This search looks for a formation energy of −0.50 eV/atom, within 0.01 eV/atom, among 12 crystals that contain indium, calculating one candidate at a time with r2SCAN+D3(BJ) in VASP. From earlier calculations, the candidates have the following mean nearest-neighbour distances:

```
candidate	structure	mean nearest-neighbour distance (Å)
Ga3In5Te8	P3m1	2.72
In4Sb4SeS3	Cm	2.63
InSe	P-6m2	2.64
Ga7InSe8	Cm	2.46
Ga3In5Se8	P3m1	2.58
Ga2In2TeSe3	P3m1	2.60
Ga3In5S8	P3m1	2.45
In4Se3S	C2/m	2.60
AlGa4InSe3S3	Cm	2.39
GaIn3Se4	Pm	2.57
AlGa2InO6	Cm	1.88
GaIn3Te2SeS	P3m1	2.66
```

The choice draws on earlier results for crystals that contain indium: there, a larger mean nearest-neighbour distance usually comes with a higher formation energy. The search starts with AlGa2InO6, which gives −2.26 eV/atom. Too low, so the search moves to a larger mean nearest-neighbour distance and takes GaIn3Te2SeS (2.66 Å), which yields −0.51 eV/atom. This crystal is the one sought, and the search ends.